# How the pressure can be chosen to give Si2GeSn (P3m1) a set density

We now ask at which pressure the density of Si2GeSn (P3m1) reaches 4.20 g/cm³, to within 0.01 g/cm³, and we answer this with calculations using PBE in VASP. The only settings at which we can run the calculation are 0, 1, 2 and 4 GPa.

The search opens with a run at 2 GPa, which gives 4.26 g/cm³. To correct a value that is too high, we use the fact that pressure raises the density. It points to 0 GPa as the next setting, for which we find 4.13 g/cm³. The straight line through the two most recent runs crosses the target at about 1.1 GPa. Taking the closest available setting, 1 GPa, we find 4.20 g/cm³. The result therefore lies close enough to the target of 4.20 g/cm³, and we stop after three runs.